For TaAl2 (P6_222), the change in volume per atom depends on the pressure. This search finds the pressure that gives a change in volume per atom of -4.5 %, within 0.3 %. The calculations are done with MACE-MPA-0 in MACE. The available settings are limited to 4, 8, 12 and 16 GPa.

The first run is at 4 GPa. It gives -2.6 %. The first run used the setting at one end of the range, and its value is too high. Only settings on one side of it remain. The next run uses 8 GPa. It gives -4.7 %. This value lies within the tolerance. The search is complete after two runs.